Tuning the strain normal to the plane of LiHO (P4/nmm) by varying the biaxial strain in the (001) plane

To find the biaxial strain in the (001) plane at which LiHO (P4/nmm) has a strain normal to the plane of −1.09 % (within 0.20 %), I ran PET-OMat-S+D3(BJ) calculations in UPET 0.3.1. Runs are restricted to the following settings: -2, -1, +1 and +2 %.

At −2 %, the first calculation gives 1.54 %. So far the value is too high. The next setting follows from the fact that a crystal that is stretched in a plane usually gets thinner across it, which points to −1 %. Its result is 0.72 %. Drawing a straight line through the last two results gives roughly +1.2 %. The next run is at +1 %, the nearest available setting, and gives −1.06 %. That meets the target within the tolerance, and the search ends there.